Our task is to find, among 15 crystals that contain magnesium, a crystal whose band gap equals 1.545 eV within 0.200 eV. Calculations with G0W0@PBEsol in VASP 6.6.1 are carried out for one candidate at a time. It should be mentioned that the crystal structures had been relaxed with PBE before these values were calculated. Each candidate's mean atomic mass is known already, and the table below lists it.

| candidate | structure | mean atomic mass (u) |
|---|---|---|
| MgO | zinc blende | 20.2 |
| Mg2SiGeO6 | R3 | 24.5 |
| Mg4ZrN4 | P-43m | 27.2 |
| MgAl2C2 | P-3m1 | 20.5 |
| MgF2 | fluorite | 20.8 |
| MgZn2CdO4 | Pm | 41.4 |
| MgZn3O4 | Amm2 | 35.6 |
| Mg4Te3S | P-4m2 | 64.0 |
| CaMgH4 | P2_1/m | 11.4 |
| Mg2HfSiO6 | R3 | 35.1 |
| MgZn3O4 | Pmm2 | 35.6 |
| MgZnO2 | Cmmm | 30.4 |
| MgSiO3 | R3c | 20.1 |
| Mg2TiGeO6 | R3 | 26.5 |
| BaMg2Sb2 | P-3m1 | 85.9 |

Since earlier results for crystals that contain magnesium show that a higher mean atomic mass mostly accompanies a smaller band gap, we let the mean atomic mass guide the choice. The first calculation, for Mg2TiGeO6, yields a band gap of 5.407 eV. This is too high, so a crystal with a higher mean atomic mass is taken next: Mg4Te3S, with a mean atomic mass of 64.0 u. It gives 3.191 eV. Since the value is too high, the next candidate should have a higher mean atomic mass. We choose BaMg2Sb2 (85.9 u), which gives 1.440 eV. This meets the requirement, and the search is complete after three runs.